A target longitudinal speed of sound among crystals of space group P6_3/mmc that contain boron

Among 9 crystals of space group P6_3/mmc that contain boron, a crystal with a longitudinal speed of sound of 7.46 km/s within 0.20 km/s is sought. The longitudinal speed of sound is calculated for one candidate at a time, with PBEsol in the unnamed plane-wave code. The volume per atom of each candidate is known from earlier calculations and is listed below.

| candidate | volume per atom (Å³) |
|---|---|
| OsB2 | 8.945 |
| VB2 | 8.177 |
| Zr2RuB | 15.957 |
| CrB2 | 7.665 |
| WB2 | 9.057 |
| Ba3BPO3 | 21.629 |
| Ca3BPO3 | 16.088 |
| MoB2 | 9.009 |
| Sr3BPO3 | 18.633 |

A trend is known from earlier results for crystals of space group P6_3/mmc that contain boron: a larger volume per atom mostly goes with a lower longitudinal speed of sound. It is applied here to guide the choice.

For Ba3BPO3, the first candidate, a longitudinal speed of sound of 4.30 km/s is obtained.

As the last value lies below the target, Zr2RuB, with a smaller volume per atom of 15.957 Å³, follows. It yields 5.39 km/s.

A smaller volume per atom is sought because the last value is too low. The candidate MoB2 (9.009 Å³) is taken and gives 9.31 km/s.

As the last value lies above the target, WB2, with a larger volume per atom of 9.057 Å³, follows. It yields 7.18 km/s.

No crystal was found. The volume per atom sought was narrowed to the range from 9.009 Å³ to 9.057 Å³ by the results and the guiding rule, and no untried candidate falls within it. The closest value, 7.18 km/s, was recorded for WB2.